Which biaxial strain in the (001) plane brings the volume per atom of RbAuO2 (Cmcm) to 21.99 Å³? We accept results within 0.05 Å³. Each run is done with UPET 0.3.1 at the PET-OMAD-S level. Only the settings 0, +0.8, +1.6 and +2.4 % are available for runs.

The first run, at 0 %, gives 21.60 Å³.

So far the result is too low. From physics, stretching a crystal usually gives it more volume. The next setting is chosen on the side this points to. +0.8 % gives 21.96 Å³. That is within the tolerance of the target. The search ends here.